Calculations with r2SCAN in the unnamed plane-wave code were used to establish the thickness of a film with (110) faces at which CdS (zinc blende) attained a band gap of 1.99 eV, with a tolerance of 0.02 eV. The grid of settings comprised 6.2, 10.3, 14.4 and 18.5 Å only.

The initial setting was 6.2 Å, giving 2.16 eV. The starting run was made at the end of the available range, and its value was too high. Only settings on one side were left, and 14.4 Å was tried next. It gave 1.86 eV. Because the target fell between the results for 6.2 Å and 14.4 Å, the search continued at 10.3 Å, which lies between them. The result was 1.99 eV. This agreed with the target of 1.99 eV within the tolerance, and no more runs were needed after three runs.